**Search over strain along [0001] under uniaxial stress for a chosen transverse strain of In3AsPN (P3m1)**

Which strain along [0001] under uniaxial stress gives In3AsPN (P3m1) a transverse strain of 0.45 %, within 0.04 %? Each run is a PBE calculation in Quantum ESPRESSO. Calculations can be done at -1.5, -0.75, +0.75 and +1.5 % only.

The first run, at +1.5 %, gives −0.40 %. So far the result is too low. Because a crystal that is stretched in one direction usually shrinks across it, the search moves to +0.75 %. The result there is −0.20 %. Drawing a straight line through the last two results gives about −1.69 %. −1.5 % is the nearest setting and yields 0.43 %. That lies close enough to the target of 0.45 %, and the search stops here after three runs.

Each run from the text above is listed below in the sequence in which it was done.

```
strain (%)  transverse strain (%)
1.5                         −0.40
0.75                        −0.20
−1.5                         0.43
```